Which of the crystals of space group P-43m came closest to the wanted static permittivity

Which of 11 crystals of space group P-43m had a static permittivity of 6.3, within 0.3? To find out, we calculated the static permittivity of one candidate at a time, using PBE in Quantum ESPRESSO.

The band gap of each candidate was already known from earlier calculations. We listed these values in the table below.

| candidate | band gap (eV) |
|---|---|
| SiSn3C4 | 1.63 |
| Ga3BP4 | 1.10 |
| Si3GeC4 | 1.64 |
| Al3BP4 | 1.05 |
| NaTiCu3Se4 | 1.36 |
| Sc3BePS4 | 1.32 |
| TaCu3S4 | 1.92 |
| TaCu3Se4 | 1.60 |
| SiGeC4N8 | 4.40 |
| Si3SnC4 | 1.76 |
| NaAg3Cl4 | 1.86 |

We used a trend seen in earlier results for crystals of space group P-43m: those with a larger band gap mostly had a lower static permittivity. This guided which candidate we picked.

As the first candidate we took TaCu3Se4. The result was 7.2.

The last value was too high, so we looked for a larger band gap. With 1.86 eV, NaAg3Cl4 fit, and it gave 6.1.

This crystal met the target of 6.3 within the tolerance, so we stopped.